Here the question is which of 8 crystals of space group Cmm2 reaches a minimum direct gap of 3.358 eV, within 0.080 eV. The candidates are calculated with PBEsol in VASP, one at a time. The following table shows the formation energy of the candidates, as found in earlier calculations.

| candidate | formation energy (eV/atom) |
|---|---|
| Ba2SrZr3O9 | -3.403 |
| Ca2MgHgI2N2 | -0.731 |
| Sc3Al3Ga2As8 | -0.494 |
| Zr2SiSnO8 | -2.791 |
| Ti2GeSnO8 | -2.415 |
| ZrHfTi2O8 | -3.333 |
| SiGe2PbO8 | -1.714 |
| HfTi2Pb3O9 | -2.497 |

In earlier results for crystals of space group Cmm2, the formation energy and the minimum direct gap have mostly moved in opposite directions, so that a higher formation energy usually means a smaller minimum direct gap. We follow this pattern when choosing the next candidate.

For the first candidate, Sc3Al3Ga2As8, the minimum direct gap is 0.588 eV. As the value falls short of the target, a crystal with a lower formation energy is chosen next. This is Ba2SrZr3O9, at -3.403 eV/atom, and the result is 3.411 eV. That is close enough to 3.358 eV, and the search ends with this crystal.